Searching films with (11-20) faces for a target ionisation energy

We look among 11 films with (11-20) faces for one with an ionisation energy of 5.0 eV, to within 0.2 eV. Each candidate is calculated separately with HSE06@PBE in GPAW 26.7.0. Before these calculations, all structures had been relaxed with PBE. From earlier calculations, the band gap of each candidate is already known:

| candidate | crystal structure | film | band gap (eV) |
|---|---|---|---|
| SnPb2SeS2(11-20) | P3m1 | 4.3 Å | 2.0 |
| GeSnSe2(11-20) | R3m | 6.2 Å | 1.0 |
| B2PN(11-20) | P3m1 | 5.8 Å | 1.6 |
| Al2O3(11-20) | R3m | 9.1 Å | 5.0 |
| Al2AsP(11-20) | R3m | 9.9 Å | 1.6 |
| CdZnS2(11-20) | R3m | 4.0 Å | 3.4 |
| Li3LaSeC(11-20) | P3m1 | 10.1 Å | 1.6 |
| GaAlN2(11-20) | P3m1 | 4.8 Å | 2.7 |
| MgCd2Te3(11-20) | P3m1 | 9.3 Å | 2.3 |
| CsBiF6(11-20) | R-3 | 8.2 Å | 5.2 |
| KNaY2F8(11-20) | – | 8 Å, Na at the surface | 8.5 |

For films with (11-20) faces, previous results indicate that the ionisation energy mostly rises with the band gap: a larger band gap tends to mean a higher ionisation energy. The choice of candidate follows this trend.

1. First up is MgCd2Te3(11-20), with a calculated ionisation energy of 5.9 eV.
2. To bring the value down toward the target, we try a smaller band gap. B2PN(11-20), at 1.6 eV, gives 5.7 eV.
3. That is above the target, so the next candidate should have a smaller band gap: GeSnSe2(11-20), whose band gap is 1.0 eV. It gives 5.0 eV.

That meets the requirement, and this crystal is the one the search was after. The search took three runs.